This entry looks for a mean nearest-neighbour distance of 2.4827 Å, to within 0.0100 Å, among 13 crystals of three elements, calculating one candidate at a time with GFN1-xTB in tblite.

Already available for every candidate is the mean atomic mass, listed here.

| candidate | mean atomic mass (u) |
|---|---|
| Cu5AgI6 (Pm) | 98.9 |
| SiGe2Sn (Cm) | 73.0 |
| Al5BAs6 (Pmm2) | 49.6 |
| Si2Ge3Sn (Imm2) | 65.5 |
| Al5GaP6 (P3m1) | 32.5 |
| Al4Ga3As7 (R3m) | 60.1 |
| Si5Ge2C5 (Cm) | 28.8 |
| Al5As3P2 (Cm) | 42.2 |
| Al5GaAs6 (Pm) | 54.5 |
| In8AsP7 (Cm) | 75.6 |
| Ga5In3As8 (Pm) | 80.8 |
| SiGe3Sn6 (R3m) | 95.8 |
| Si6GeSn (Cm) | 45.0 |

Among crystals of three elements, a higher mean atomic mass has mostly gone with a larger mean nearest-neighbour distance in earlier results, so the choice is made with that in mind. The search starts with Al5GaP6, whose mean nearest-neighbour distance comes out at 2.4050 Å. The result lies below the target, so the search moves to a higher mean atomic mass. Si6GeSn, at 45.0 u, gives 2.4411 Å. The linear estimate from the last two results is a mean atomic mass of about 59.4 u. Of the crystals left, Al4Ga3As7, at 60.1 u, is nearest, and it gives 2.4368 Å. This goes the wrong way, with Al4Ga3As7 further from the target than the previous candidate. More than mean atomic mass matters here, and the search carries on. With the value too low, Si2Ge3Sn comes next for its higher mean atomic mass of 65.5 u, and it gives 2.4777 Å. Close enough to 2.4827 Å. This crystal is the one, found after four runs.